Our task is to find the pressure at which CdTe (zinc blende) has a minimum direct gap of 1.447 eV, within 0.020 eV. We shall do this by running r2SCAN+D4 calculations in VASP. Only the following settings are available for the runs: 0, 2, 4 and 8 GPa.

At 0 GPa, the first run comes out at 1.198 eV.

Because the first run was already at an extreme setting and came out too low, only settings in the other direction remain. We therefore move to 4 GPa, which gives 1.460 eV.

This lies within the tolerance, so the search is finished after two runs.

If we interpolate between runs, the value would be exactly 1.447 eV at roughly 3.80 GPa.